### Adjusting the strain along [001] under uniaxial stress to obtain a given transverse strain in KNaAl2Te4 (I422)

The aim here is to find the strain along [001] under uniaxial stress that gives KNaAl2Te4 (I422) a transverse strain of 0.68 % within 0.06 %. All calculations were done with PBEsol in VASP. Only -3, -1.5, +1.5 and +3 % can be used as settings.

A first run at +3 % results in -0.52 %. At this point the result was too low. It is known that a crystal that is stretched in one direction usually shrinks across it, so the next run used +1.5 % and gave -0.28 %. A linear estimate from the last two points gives about -4.5 %, so I chose the nearest available setting, -3 %. This yields 0.68 %. That is close enough to the target of 0.68 %, and no further runs were needed.

I summarize every run from this section in the following table, in the order in which it was made.

| strain (%) | transverse strain (%) |
|---|---|
| 3 | -0.52 |
| 1.5 | -0.28 |
| -3 | 0.68 |